Finding the pressure at which Sr2TaBiO6 (Pmm2) reaches a target density

The aim of this numerical experiment is to find the pressure at which the density of Sr2TaBiO6 (Pmm2) reaches 7.33 g/cm³, within 0.03 g/cm³, using LDA calculations in SIESTA 5.4.2. Within the present set of calculations, the setting can take only the values 0, 2, 4 and 6 GPa, and values in between are not accessible.

The first run, at 4 GPa, gives 7.17 g/cm³. As the current result is too low and pressure raises the density, the search continues on the side this indicates, with 6 GPa. That run gives 7.32 g/cm³. The target of 7.33 g/cm³ is thus met within the tolerance, which concludes the search.